## Tuning the formation energy of CsGeCl3 (R3m) by share of Cl replaced by Br

At which share of Cl replaced by Br does the formation energy of CsGeCl3 (R3m) come to −1.3117 eV/atom, to within 0.0100 eV/atom? Calculations with PBE in ABINIT are used to find out. Settings other than 0, 33.3, 66.7 and 100 % cannot be run.

A first calculation at 33.3 % yields −1.3472 eV/atom.

The result falls short of the target. A second run at 0 %, needed to establish the direction, yields −1.4077 eV/atom.

The linear estimate is 53 %. The next run is therefore at 66.7 %, and it gives −1.2883 eV/atom.

The target of −1.3117 eV/atom falls between the results for 33.3 % and 66.7 %, which are neighbouring settings, but neither result is within the tolerance. No available setting meets the target. The nearest result is −1.2883 eV/atom, from 66.7 %. A straight line between the two results gives −1.3117 eV/atom at about 53 %.